It was to be determined at which biaxial strain in the (001) plane the density of GaInSbP (Pmm2) comes to 5.033 g/cm³ within 0.010 g/cm³. Calculations were performed with VASP 6.6.1 at the PBE level. Runs are available at -2, -1, 0, +1 and +2 % only.

A first calculation was made at +1 %, yielding 4.929 g/cm³. So far the result is too low. It is known that stretching a crystal usually lowers its density. Accordingly, -1 % is chosen as the next setting, and 5.037 g/cm³ is obtained. The target of 5.033 g/cm³ is thus met within the tolerance, and the search is ended after two runs. The setting at which exactly 5.033 g/cm³ would be obtained is estimated by interpolation at about -0.93 %.